## Step by step: screening crystals that contain germanium for their Debye temperature

Which of 14 crystals that contain germanium has a Debye temperature of 230.6 K, within 10.0 K? We calculate the Debye temperature with PET-MAD-S 1.6 in UPET, one candidate at a time. For every candidate, the mean atomic mass is already known. The table lists it.

| candidate | structure | mean atomic mass (u) |
|---|---|---|
| Hf3Ge3N8 | C2 | 61.82 |
| Si3Ge4Sn2C | R3m | 62.42 |
| Ge2SeS | P4/mmm | 64.07 |
| Mo2Si3Ge | Amm2 | 58.13 |
| VGe2B | P3m1 | 51.75 |
| Pd2GeSn | Pmn2_1 | 101.05 |
| TaSi2Ge2PbC2 | P2 | 76.70 |
| HfGe2SnO8 | I-4 | 47.54 |
| Ge4SeS7 | R3m | 49.49 |
| CuAg3Ge4P4S4 | R3m | 58.11 |
| Hf5GeN8 | Pm | 76.94 |
| W10Si5Ge | Fmm2 | 128.22 |
| GeSn | Pmma | 95.67 |
| ZnAu2GeTe2Se2 | P1 | 118.14 |

When we look at earlier results for crystals that contain germanium, a higher mean atomic mass tends to go with a lower Debye temperature. That gives us a sensible way to choose.

We start with TaSi2Ge2PbC2. The calculation gives 297.4 K. To bring the value down toward the target, we try GeSn, with a higher mean atomic mass of 95.67 u. The result is 231.5 K. This is within the tolerance of the target, so this crystal is the one we were looking for.